This section looks for a crystal among 8 crystals with the rock-salt structure whose density is 6.970 g/cm³, within 0.200 g/cm³. Candidates are calculated one after another with PBEsol in GPAW.

Already available for all candidates is the mean atomic mass, given in this table.

| candidate | mean atomic mass (u) |
|---|---|
| LiH | 4 |
| CuTe | 96 |
| HfGe | 126 |
| AlP | 29 |
| LiCl | 21 |
| ZrGe | 82 |
| AlN | 20 |
| CdO | 64 |

Guided by earlier results for crystals with the rock-salt structure, the search assumes that a higher mean atomic mass mostly means a higher density.

Starting with LiH, the calculation gives 0.824 g/cm³. The result falls short of the target. Moving to a higher mean atomic mass, the next candidate is CuTe (96 u), which gives 8.100 g/cm³. A straight line through the last two results puts the target at a mean atomic mass of about 82 u. Of the remaining candidates, ZrGe comes nearest (82 u), and it gives 6.876 g/cm³. The search ends here, since this crystal meets the target of 6.970 g/cm³.